Finding the share of B replaced by Ga that gives BN (P-6m2) the wanted shear modulus

The goal is a shear modulus of 84.94 GPa for BN (P-6m2), within 3.00 GPa. We change the share of B replaced by Ga and calculate the shear modulus with r2SCAN+rVV10, using VASP 6.6.1. Pick the setting from this list: 0, 16.7, 83.3 and 100 %. Other values cannot be run.

The first run is at 83.3 %. It gives 52.71 GPa. This falls short of the target. One point is not enough to choose a direction. At 16.7 % we get 84.53 GPa. The result is within the tolerance. The search is done.